Change in volume per atom among cadmium-doped crystals

This search looks for a crystal among 10 cadmium-doped crystals whose change in volume per atom comes to 1.978 %, to within 0.200 %. Each is calculated in turn with PET-OMat-S in UPET.

Earlier calculations supply distance to the site's neighbours for all candidates, listed below.

```
candidate  crystal structure                      defect  mean distance to neighbours (Å)
InN                 wurtzite  Cd-doped, cell of 36 atoms                             2.27
ScMnAsO               P4/nmm  Cd-doped, cell of 32 atoms                             2.50
Ag                       fcc  Cd-doped, cell of 27 atoms                             2.95
LiMgVO4                 Cmcm  Cd-doped, cell of 28 atoms                             2.23
Ti4Bi2O11               C2/m  Cd-doped, cell of 51 atoms                             2.36
Al2GaInO6              P-3m1  Cd-doped, cell of 40 atoms                             2.15
TiAu2                 I4/mmm  Cd-doped, cell of 27 atoms                             2.88
ScAlMgO4                 R3m  Cd-doped, cell of 28 atoms                             2.15
ZnO              zinc blende  Cd-doped, cell of 32 atoms                             2.20
GaInP2                   R3m  Cd-doped, cell of 28 atoms                             2.54
```

Earlier results on cadmium-doped crystals show a trend: where distance to the site's neighbours is larger, change in volume per atom is mostly smaller. Candidates are chosen with this in mind.

Cd-doped Al2GaInO6 is run first and gives 4.043 %.

This is too high, so a crystal with a larger distance to the site's neighbours comes next: Cd-doped GaInP2, whose distance to the site's neighbours is 2.54 Å. It gives -0.041 %.

Linear estimate: distance to the site's neighbours near 2.35 Å. Cd-doped Ti4Bi2O11, at 2.36 Å, is nearest among those left and gives 0.217 %.

This lies below the target. A crystal with a smaller distance to the site's neighbours is tried next: Cd-doped ZnO, at 2.20 Å. The result is 1.992 %.

Target met. This crystal ends the search after four runs.